I search for the strain along [0001] under uniaxial stress that gives MgZnO2 (P-6m2) a maximum zone-centre phonon frequency without LO shift of 499.4 cm⁻¹ (tolerance 1.0 cm⁻¹), calculating with PBEsol in Quantum ESPRESSO. Runs are possible at -0.8, 0, +0.8 and +1.6 % only, so I have to work with those points.

I start at +0.8 %, which gives 512.9 cm⁻¹.

Too high, and the direction is unknown after one run. Second run at +1.6 %: 519.1 cm⁻¹.

From a straight line through the last two runs the target should lie at about −0.94 %. At −0.8 %, the closest I can use, I get 499.9 cm⁻¹.

This is close enough to 499.4 cm⁻¹, and the search ends.